The task is to find the biaxial strain in the (0001) plane at which the strain normal to the plane of VPt4Ge (P-6m2) reaches -1.01 %, within 0.20 %. This is determined by calculations with PBEsol in VASP 6.6.1. Permitted settings for the runs: -2.4, -1.2, +1.2 and +2.4 %.

Run 1 at -1.2 % gives 1.23 %. Given that the present value is too high and that a crystal that is stretched in a plane usually gets thinner across it, the appropriate next setting is +1.2 %. It gives -1.07 %.

This is within the tolerance, and the search ends. An interpolation between the runs places the exact value of -1.01 % near +1.14 %.